Candidates: 13 films that contain gallium. Wanted: a band gap of 1.013 eV, tolerance 0.070 eV. The band gap is computed candidate by candidate with PBEsol in VASP 6.6.1.

For each candidate, the mean nearest-neighbour distance is already known from earlier calculations. The values are:

```
candidate           crystal structure                   film  mean nearest-neighbour distance (Å)
Li2GaIr(110)                    F-43m                  4.2 Å                                2.501
Ga3Sb2As(100)                   I-4m2                  4.2 Å                                2.514
Ga2AsN(010)                        Cm                 16.0 Å                                2.060
AlGaAsP(11-20)                      –  8 Å, P at the surface                                2.375
AlGaCu2O4(001)                   Pnnm                  4.4 Å                                1.816
GaIn2P3(100)                    I-4m2                  4.0 Å                                2.397
ScTaAlGa(110)                    Pmm2                  4.7 Å                                2.731
Al2Ga2SiO8(001)                  C2/m                 22.3 Å                                1.805
Ga5SbAs4(11-20)                   R3m                  8.1 Å                                2.460
Ga2AsP(110)                         –  8 Å, P at the surface                                2.378
Sc2AlGa3N6(10-10)                P31m                  4.9 Å                                1.907
GaBN2(11-20)                     P3m1                  8.6 Å                                1.604
Al2Ga2InSb5(11-20)                R3m                  8.8 Å                                2.668
```

Among films that contain gallium, a larger mean nearest-neighbour distance mostly goes with a smaller band gap. This is known from earlier results. The search uses it to pick candidates. The first candidate is ScTaAlGa(110). Its band gap comes out as 0.000 eV. The result is below the target. Ga2AsN(010) has a smaller mean nearest-neighbour distance (2.060 Å) and is tried next. It gives 1.017 eV. This crystal fits. The search is complete after two runs.